A screen of crystals that contain sodium for a given band gap

This record asks which of 16 crystals that contain sodium has a band gap of 1.89 eV, to within 0.20 eV. The band gap is calculated for one candidate at a time with r2SCAN in the unnamed plane-wave code. Each candidate's mean atomic mass, known in advance, is as follows.

```
candidate	mean atomic mass (u)
NaBiTe2 (R-3m)	121.8
Na2TaAsO6 (R-3)	39.8
Na3TaSe4 (I-43m)	70.7
NaYSe2 (R-3m)	67.5
NaHg2SI (P4/mmm)	116.6
NaSiSn (P4/nmm)	56.6
Na3W4O12 (Im-3m)	52.4
Ba2Na4SrCaBi4 (C2/m)	110.9
NaAlGe (P4/nmm)	40.9
NaH2ClO (Cmcm)	15.3
Na2PtC2 (P-3m1)	53.0
K2NaAlF6 (Fm-3m)	24.2
Ba2NaTa3O10 (P4/mmm)	62.5
NaLuRhSb (P-42m)	105.7
NaEuInHg (P4/nmm)	122.6
NaLiH2 (P4/mmm)	8.0
```

Earlier work on crystals that contain sodium suggests that their mean atomic masses and band gaps mostly move in opposite directions, a higher mean atomic mass going with a smaller band gap. That guided the selection here.

1. NaBiTe2 is calculated first and gives 1.41 eV.
2. With the result too low, the next choice is NaHg2SI, which has a lower mean atomic mass (116.6 u). The calculation gives 0.00 eV.
3. The result for NaHg2SI moved away from the target, against the rule of thumb, so mean atomic mass does not decide the matter on its own. The search continues. As the result falls short of the target, the next candidate has a lower mean atomic mass. Na3TaSe4 (70.7 u) yields 1.97 eV.

At 1.97 eV, Na3TaSe4 is close enough to 1.89 eV, which concludes the search after three runs.